Finding the pressure that gives Si6Ge7Pb2C (P3m1) the wanted mean nearest-neighbour distance

Problem: at which pressure does the mean nearest-neighbour distance of Si6Ge7Pb2C (P3m1) reach 2.352 Å, to within 0.001 Å? We answer this with PBEsol calculations in the unnamed plane-wave code. Keep in mind that calculations are available only at 0, 0.5, 1 and 1.5 GPa, so the answer has to be one of these settings.

At 1 GPa, the first calculation yields 2.342 Å.

So far the result is too low. Recall that pressure usually brings the atoms closer together. Following that, we try 0 GPa next and obtain 2.352 Å.

That is close enough to the target of 2.352 Å, and the search ends after two runs.